The task is to find, among 15 crystals that contain oxygen, one with a net spin moment per atom of 0.14 μB (within 0.03 μB). Candidates are calculated one by one using PBEsol in VASP 6.6.1.

We have the density of states near the Fermi level for all candidates from earlier calculations. They are listed here.

```
candidate	structure	DOS within 0.2 eV of the Fermi level (states/eV per atom)
Co2TeO	P3m1	0.71
BaVSO2	Pmm2	0.40
FePdO2	R-3m	0.94
Sr2VPO6	P4/mmm	0.20
Sr2CrCuO4	P4/mmm	0.36
LiInCo2O4	C2/m	0.34
CoPdTeO	R3m	0.66
CaZrFe2O6	R32	0.50
NiO	zinc blende	0.94
Fe2BiSbO6	R3	0.43
Ca2FeO3	Immm	0.50
La2ZrNiO6	P4/mmm	0.18
LuZnFeO4	R3m	0.51
Sr2TiCrO6	Fm-3m	0.35
NaLaTaFeO6	F-43m	0.38
```

Among crystals that contain oxygen, a higher density of states near the Fermi level has mostly gone with a larger net spin moment per atom in earlier results. That guides the choice here.

We start with LiInCo2O4 and get 0.75 μB. That is above the target. A crystal with a lower density of states near the Fermi level should help, so La2ZrNiO6 (0.18 states/eV per atom) is next, giving 0.05 μB. The linear estimate is a density of states near the Fermi level of about 0.20 states/eV per atom. Sr2VPO6, whose density of states near the Fermi level is 0.20 states/eV per atom, comes nearest and gives 0.14 μB. Found it after three runs. The search ends.